**Which of the crystals of space group R-3m has the volume per atom we want?**

Which of these 11 crystals of space group R-3m has a volume per atom of 16.000 Å³, within 0.400 Å³? We calculate the volume per atom for one candidate at a time, using CHGNet 0.3.0 in the chgnet package. Before we start, the table shows the known mean atomic mass of every candidate.

```
candidate   mean atomic mass (u)
Mn3Co2O5                   36.27
FeCo3                      58.16
FePt3                     160.27
FeNi3                      57.98
TiCuO2                     35.85
LaNi2Si                    71.10
SrCaO2                     39.92
SnPb4Se3S2                124.85
FePd3                      93.78
Zr3HfS8                    59.05
Li4Co3RuO8                 27.10
```

Earlier results tell us something useful about crystals of space group R-3m: when the mean atomic mass is higher, the volume per atom is mostly larger as well. This guides which candidate we pick.

The first candidate is Mn3Co2O5, which gives 10.719 Å³.

Too low. So we look for a higher mean atomic mass and choose LaNi2Si, at 71.10 u. Its result is 17.344 Å³.

Following a straight line through the two latest results, we want a mean atomic mass near 64.03 u. Zr3HfS8, with 59.05 u, is the closest one left. It gives 20.443 Å³.

The result for Zr3HfS8 moved away from the target, against the rule of thumb. So the mean atomic mass does not decide everything here, and we carry on with the search. To bring the value down, we go to a crystal with a lower mean atomic mass: SrCaO2, at 39.92 u. This gives 15.866 Å³.

We have found our crystal, so the search is finished.